Candidates from films that contain germanium for a given ionisation energy

Using the unnamed code with HSE06, candidates among 12 films that contain germanium are calculated one by one until one has an ionisation energy of 5.339 eV, within 0.100 eV.

The table below gives the band gap of the candidates as found in earlier calculations.

\begin{tabular}{lrrr}
\hline
candidate & crystal structure & film & band gap (eV) \\
\hline
Zn2GeSnAs4(100) & I-4 & 11.5 Å & 0.9 \\
GeO2(10-11) & P3\_121 & 3.4 Å & 2.1 \\
MgGeO3(10-11) & R-3 & 12.3 Å & 4.3 \\
In2GeTe(110) & I-42d & 4.5 Å & 1.8 \\
GeSn4Te5(100) & I4 & 9.8 Å & 1.1 \\
SrCoGe2O6(001) & C2/c & 5.3 Å & 3.8 \\
ZnGeO3(001) & Pnma & 7.5 Å & 3.2 \\
GeN2(001) & Pa-3 & 9.4 Å & 2.4 \\
Cu2GeSe2S(100) & Cmc2\_1 & 17.3 Å & 1.4 \\
Ga2GeTe(110) & I-42d & 8.4 Å & 1.2 \\
K2Ge2Pb2O7(10-10) & P-3 & 15.0 Å & 3.8 \\
MgAg2GeTe4(100) & I-42m & 9.5 Å & 0.9 \\
\hline
\end{tabular}

Earlier results for films that contain germanium show that those with a larger band gap mostly have a higher ionisation energy. This guides the choice.

1. First candidate: SrCoGe2O6(001), with an ionisation energy of 6.738 eV.
2. The result is above target. Next comes GeN2(001), whose band gap is smaller at 2.4 eV, and it gives 5.507 eV.
3. The last two results, joined by a straight line, point to a band gap of about 2.2 eV. Taking GeO2(10-11), at 2.1 eV, gives 7.861 eV.
4. Contrary to the guide, GeO2(10-11) gives a result further from the target. The search goes on with the band gap as a rough pointer only. To bring the value down, Zn2GeSnAs4(100) is chosen (band gap 0.9 eV, smaller). Result: 5.368 eV.

This crystal fits the target, and the search ends after four runs.